Among 11 crystals of space group Pm-3n, a crystal with a density of 6.56 g/cm³, within 0.20 g/cm³, is sought. Candidates are calculated one after the other with PBEsol in VASP 6.6.1. The mean atomic mass of each candidate is already known and is listed below.

| candidate | mean atomic mass (u) |
|---|---|
| Fe | 55.84 |
| Zr | 91.22 |
| As | 74.92 |
| Rb | 85.47 |
| Cl | 35.45 |
| Tl | 204.38 |
| Al | 26.98 |
| C | 12.01 |
| Ga | 69.72 |
| Mn | 54.94 |
| V3Si | 45.23 |

For crystals of space group Pm-3n, it is known from earlier results that a higher mean atomic mass mostly goes with a higher density. Candidates are chosen with this in mind.

A first calculation was made for C, giving 2.87 g/cm³. To bring the result up, a candidate with a higher mean atomic mass is needed. The next calculation is for As, with a mean atomic mass of 74.92 u, and gives 6.63 g/cm³. Since this crystal meets the target, it is taken as the result of the search, which required two runs.